I search 9 crystals of space group P6_3/mmc that contain oxygen for a density of 2.235 g/cm³, within 0.100 g/cm³. Each candidate gets its own MACE-MPA-0 calculation in MACE. The mean atomic mass is known for all candidates, as listed below.

| candidate | mean atomic mass (u) |
|---|---|
| Ba3LiRu2O9 | 51 |
| LiO | 11 |
| ScAlO3 | 24 |
| YAuO2 | 79 |
| Ba3CaTa2O9 | 64 |
| CuScO2 | 35 |
| Zn2In2O5 | 49 |
| YCuO2 | 46 |
| Ca3BAsO3 | 32 |

For crystals of space group P6_3/mmc that contain oxygen, earlier results show the mean atomic mass and the density mostly rising together. I use this to pick the next candidate. I start with Ca3BAsO3, which gives 3.130 g/cm³. Since the result lies above the target, I pick ScAlO3, whose mean atomic mass is lower at 24 u. It gives 3.520 g/cm³. Against the rule of thumb, ScAlO3 takes me further from the target. Clearly more than the mean atomic mass matters. Since the result lies above the target, I pick LiO, whose mean atomic mass is lower at 11 u. It gives 2.193 g/cm³. This meets the target 2.235 g/cm³ within the tolerance, and the search ends with this crystal.